**A target estimated Vickers hardness among crystals that contain tin**

There are 10 crystals that contain tin to choose from, and the target is an estimated Vickers hardness of 22.9 GPa, within 0.7 GPa. Each candidate gets its own PET-MAD-S 1.6 calculation in UPET. The table below lists the formation energy of each candidate, taken from earlier calculations.

| candidate | formation energy (eV/atom) |
|---|---|
| Si3SnC4 (Pmm2) | 0.01 |
| Si3Ge2Sn (Imm2) | 0.08 |
| Si6SnC7 (R3m) | -0.09 |
| Si3Ge5Sn4 (Cm) | 0.08 |
| Si7Ge2Sn7 (P3m1) | 0.17 |
| GeSn5N8 (I-4) | 0.17 |
| SiGe3Sn2 (Cm) | 0.06 |
| Ge2SnN4 (Pm) | 0.02 |
| Si10GeSn5 (P2) | 0.13 |
| SiGe3Sn2 (Cmc2_1) | 0.04 |

Guided by earlier results for crystals that contain tin, the search relies on the finding that those with a higher formation energy mostly show a lower estimated Vickers hardness.

A calculation for Si3Ge2Sn opens the search and yields 6.1 GPa.

To bring the value up, a crystal with a lower formation energy is chosen: Si6SnC7, at -0.09 eV/atom. It gives 23.2 GPa.

That matches the target of 22.9 GPa, so this crystal is the one sought.